For Ga2O3 (C2/m), the strain along [010] under uniaxial stress that gives a transverse strain of -0.47 %, within 0.09 %, is sought here with SevenNet-l3i5+D3(BJ) in SevenNet 0.13.0. The accessible settings are limited to -3, -1.5, +1.5 and +3 %, and no intermediate values can be run.

Starting at -3 %, the result is 0.87 %.

It is known that a crystal that is stretched in one direction usually shrinks across it. With the current value too high, the search moves to -1.5 %, and the run returns 0.43 %.

A straight line through the last two runs reaches the target at about +1.6 %. The nearest available setting is +1.5 %, which gives -0.43 %.

This is within the tolerance of the target, and the search ends.

The table below gives every run from this study in the order it was carried out.

```
strain (%)  transverse strain (%)
-3                           0.87
-1.5                         0.43
1.5                         -0.43
```